Target density of Ba4Zr3TiO12 (P4/mmm) and the corresponding pressure

A density of 6.364 g/cm³, within 0.010 g/cm³, was sought for Ba4Zr3TiO12 (P4/mmm) by varying the pressure. All runs were performed with rigid-ion Morse in LAMMPS 22 Jul 2025. No settings other than 0, 2, 4, 6 and 8 GPa can be used in the calculations.

The first run, at 0 GPa, gave 6.161 g/cm³.

The result up to this point was too low. This, together with the fact that pressure raises the density, led to 4 GPa being calculated next, and 6.295 g/cm³ was obtained.

A linear estimate from the last two runs places the target near 6.1 GPa. The run was made at 6 GPa, the closest setting available, and gave 6.358 g/cm³.

With this, the target was reached to within the tolerance after three runs in total.